The aim is a strain normal to the plane of 0.520 % for WSe2 (P6_3/mmc), within 0.100 %. The biaxial strain in the (0001) plane required is searched for with PBE+D3(BJ) in GPAW. Calculations are available for -3, -1.5, +1.5 and +3 % only.

The search is started at -3 %, which gives 1.184 %.

So far the value is too high. +1.5 % is tried next, since a crystal that is stretched in a plane usually gets thinner across it. It gives -0.571 %.

Linear estimation from the last two results gives about -1.3 %. At -1.5 %, the nearest setting available, 0.590 % is obtained.

This is within the tolerance, and the search is ended.